The aim here is to find the biaxial strain in the (0001) plane for which GaIn3Se3S (P3m1) has a strain normal to the plane of 0.932 %, within 0.100 %, using MACE-MPA-0+D3(BJ) calculations in MACE 0.3.16. Runs are limited to -2, -1, +1 and +2 %, and no intermediate settings are available.

At -1 %, the starting point, the result is 0.496 %. So far the value is too low. It is known that a crystal that is stretched in a plane usually gets thinner across it. The search therefore moves to -2 %, which gives 0.959 %. The deviation from the target is now within the tolerance. In all, two runs were made. The interpolated setting for exactly 0.932 % is about -1.94 %.